Screening of crystals that contain scandium for a specified band gap

Among 10 crystals that contain scandium, a crystal with a band gap of 2.210 eV, within 0.100 eV, was sought by calculating the band gap of one candidate after another with r2SCAN in VASP. Before the calculations, the structures were relaxed with PBEsol. The table below gives the known mean atomic mass of every candidate.

```
candidate,mean atomic mass (u)
ScAuSi (P-62m),90
ScTiSb2O6 (Pmm2),43
Sc2SO2 (I4/mmm),31
Sc2AsP (P4/mmm),49
KScZr2O6 (P4/mmm),36
Sr2ScTaO6 (Amm2),50
MgSc2S4 (spinel),35
KScZr2O6 (I-42m),36
LiScO2 (P4_12_12),21
Ba2ScTaO6 (Fm-3m),60
```

Among crystals that contain scandium, a higher mean atomic mass has in earlier results mostly gone with a smaller band gap, which served as a guide in choosing the next candidate.

Starting with KScZr2O6 (P4/mmm), the calculation gives a band gap of 2.050 eV. Since the value falls short of the target, the next candidate is MgSc2S4, whose mean atomic mass is lower at 35 u. Its result is 1.999 eV. Against the general tendency, MgSc2S4 lies further from the target, indicating that other factors besides the mean atomic mass play a part. Since the value falls short of the target, the next candidate is Sc2SO2, whose mean atomic mass is lower at 31 u. Its result is 2.211 eV. Its result meets the target of 2.210 eV within the tolerance, which identifies it as the crystal sought.